The search covers 11 crystals that contain lanthanum. The goal is a shear modulus of 19.5 GPa within 3.0 GPa, calculated for each candidate in turn with SevenNet-l3i5+D3(BJ) in SevenNet 0.13.0.

The following table shows, for each candidate, the volume per atom that earlier calculations report.

| candidate | structure | volume per atom (Å³) |
|---|---|---|
| LaAgSeO | P3m1 | 23.11 |
| LaAgTeO | P3m1 | 25.38 |
| La5AlO9 | R3 | 15.67 |
| LaYI2O2 | Imma | 24.92 |
| La3YO6 | Pm | 15.59 |
| LaLuAl2O6 | P4/mmm | 10.30 |
| LaScFeBiO6 | R3 | 12.89 |
| LaScTa2O8 | P2 | 12.87 |
| La4Lu2ScAlO12 | Cm | 14.09 |
| La2ScAlO6 | P4/mmm | 12.06 |
| LaYScAlO6 | R3 | 12.45 |

We pick candidates with a simple rule that holds for crystals that contain lanthanum: a larger volume per atom usually comes with a lower shear modulus. First you compute La4Lu2ScAlO12 and get 52.9 GPa. The result lies above the target. You move to a larger volume per atom and pick LaAgSeO (23.11 Å³), which yields 11.7 GPa. Too low, so you choose La5AlO9, whose volume per atom is smaller at 15.67 Å³. The calculation gives 18.6 GPa. The value is close enough to 19.5 GPa, so this crystal is the answer.